### Setting the mean nearest-neighbour distance of Si2Ge3Sn3 (P3m1) through the pressure

Here is the question. At which pressure does the mean nearest-neighbour distance of Si2Ge3Sn3 (P3m1) reach 2.5415 Å, within 0.0040 Å? We answer it with PBE calculations in GPAW. There are runs at 0, 1.5, 3 and 6 GPa. Those are the only settings we can use.

The search begins at 6 GPa, which gives 2.4868 Å.
Right now we are too low. From physics, pressure usually brings the atoms closer together. So the next run should use 1.5 GPa. That run gives 2.5398 Å.
That is close enough to the target. The search took two runs.